## Screening crystals that contain magnesium by band gap

The search covers 11 crystals that contain magnesium. The goal is a band gap of 1.49 eV within 0.10 eV, calculated for each candidate in turn with PBE+D3 in CP2K 2026.2. A separate PBE relaxation fixed the crystal structures before this step.

Here is the known mean atomic mass of each candidate.

| candidate | mean atomic mass (u) |
|---|---|
| MgSnO3 (R32) | 38 |
| Mg3Cd4O7 (R3m) | 45 |
| MgZn3O4 (Amm2) | 36 |
| MgCdSn2O6 (R3) | 47 |
| Mg5ZnO6 (C2/m) | 24 |
| Ba3Mg2Bi3 (P-4m2) | 136 |
| Mg3Zn2O5 (Immm) | 28 |
| LiMgH3 (R3c) | 7 |
| MgS (P6_3mc) | 28 |
| Mg3Zn4O7 (R3m) | 32 |
| MgAl4SnO8 (F-43m) | 27 |

The choice follows a trend from earlier results for crystals that contain magnesium. Where the mean atomic mass is higher, the band gap is mostly smaller.

MgS comes first, with a band gap of 3.23 eV.

That is too high, so the next candidate has a higher mean atomic mass: MgCdSn2O6, with 47 u. It gives 1.54 eV.

The value is close enough to 1.49 eV, so this crystal is the answer.